The target is an effective hole mass of 0.29 mₑ, with a tolerance of 0.05 mₑ, among 9 crystals of four elements. Each candidate is calculated in turn with PBE+D3 in SIESTA. These calculations start from structures that had already been relaxed with PBEsol. The table below lists the minimum direct gap of each candidate, taken from earlier calculations.

```
candidate   structure  minimum direct gap (eV)
SiGe2SnO8        Immm                     1.76
Al2Ga2InP5       Imm2                     1.44
Mg2SiGeN4        P2_1                     3.68
MgCd4Se4S        Imm2                     1.10
AlGaIn2Sb4        I-4                     0.35
Li2ZnGeO4        C2/m                     2.90
AlGaInN3         P2_1                     1.86
Al2GaInSb4         Cm                     0.54
Mg2SiSnN4         I-4                     2.60
```

Among crystals of four elements, a larger minimum direct gap has mostly gone with a larger effective hole mass in earlier results, and the search uses this as a guide. First in line is Al2GaInSb4, with an effective hole mass of 0.10 mₑ. The result falls short of the target. Moving to a larger minimum direct gap, the next candidate is MgCd4Se4S (1.10 eV), which gives 0.28 mₑ. That makes it the crystal sought, and the search stops after two runs.